The density of crystals of space group Pm that contain silicon and the choice of one crystal to match a target

Out of 15 crystals of space group Pm that contain silicon, the aim was to find one with a density of 6.7 g/cm³, allowing 0.3 g/cm³. Candidates were calculated one after another with r2SCAN in VASP. The known mean atomic mass of each candidate is given below.

| candidate | mean atomic mass (u) |
|---|---|
| SiGeSn4As8 | 83.92 |
| Si3Ge2PbC2 | 57.59 |
| Zr2HfNiSi4 | 66.50 |
| Hf3Pt4Si | 167.98 |
| Ge2SiN4 | 32.77 |
| Si3Ge2PbN8 | 39.20 |
| Ti2TaNbSi8 | 49.52 |
| Ni2PdPtSi4 | 66.40 |
| PdIr3Si3Ge | 105.00 |
| Ti5Nb2NiSi8 | 44.28 |
| NiRu3Si3Ge | 64.85 |
| Si4SnC3 | 33.39 |
| Zr3TiSi4 | 54.23 |
| CoNiSiGe | 54.59 |
| Hf2SiPbO8 | 60.02 |

For crystals of space group Pm that contain silicon, earlier results indicated that a higher mean atomic mass mostly went with a higher density. We used this to choose among the candidates.

We began with Si3Ge2PbC2 and obtained 5.6 g/cm³. Since the value was below the target, the search moved to a higher mean atomic mass with Zr2HfNiSi4, at 66.50 u, which gave 6.6 g/cm³. This crystal met the target within the tolerance, and the search ended after two runs.